For 12 crystals that contain indium, the question is which one reaches a minimum direct gap of 2.0 eV within 0.1 eV. One candidate after another is calculated with PBE, using Quantum ESPRESSO. For the relaxation of the structures, which was done first, PBEsol was used. For all candidates, the mean atomic mass is known already, as listed here.

| candidate | mean atomic mass (u) |
|---|---|
| In2O3 (Pnma) | 55.53 |
| VInC2 (P6_3mc) | 47.45 |
| Al3InP4 (P-43m) | 39.96 |
| GaInN2 (Pm) | 53.14 |
| In2Te3 (P6_1) | 122.49 |
| Y2ScInN4 (R3m) | 49.20 |
| AlInO3 (R3c) | 37.96 |
| Ga2In3N5 (C2/m) | 55.39 |
| YIn4N5 (R-3m) | 61.82 |
| In2BrCl (R-3m) | 86.25 |
| Al4InP5 (R3m) | 37.76 |
| In2Si2O7 (C2/m) | 36.16 |

Previous results show a trend within crystals that contain indium: a higher mean atomic mass mostly goes with a smaller minimum direct gap. The search uses this to choose.

As a starting point, YIn4N5 is calculated, giving a minimum direct gap of 0.6 eV. Since the result falls short of the target, the next candidate is In2Si2O7, with a lower mean atomic mass of 36.16 u. Its result is 3.0 eV. Joining the last two results by a straight line gives a mean atomic mass of roughly 46.85 u for the target. With a mean atomic mass of 47.45 u, VInC2 is the closest of those left, and its result is 1.3 eV. The last two results, on a straight line, point to a mean atomic mass near 42.80 u. Among the candidates not yet calculated, Al3InP4 (39.96 u) lies nearest and gives 1.8 eV. A straight line through the last two results places the target at a mean atomic mass of about 36.96 u. Of the remaining candidates, Al4InP5 comes closest (37.76 u), and it gives 2.0 eV. In total five runs were needed to find the crystal that was looked for.